### AlBN2 (Pmmn): pressure required for a given lattice parameter c

This search determined the pressure at which the lattice parameter c of AlBN2 (Pmmn) equalled 5.0520 Å within 0.0004 Å, using rev-vdW-DF2 in VASP. At no setting other than 0, 1.5, 3 and 6 GPa was a run possible.

The search began at 3 GPa, where the calculation gave 5.0573 Å. The value lay above the target. Since a single run gave no direction, a second was made at 1.5 GPa, giving 5.0551 Å. From the last two runs, a linear estimate placed the target at roughly −0.6 GPa. The nearest setting available was 0 GPa, which gave 5.0520 Å. This met the tolerance, and the search stopped after three runs.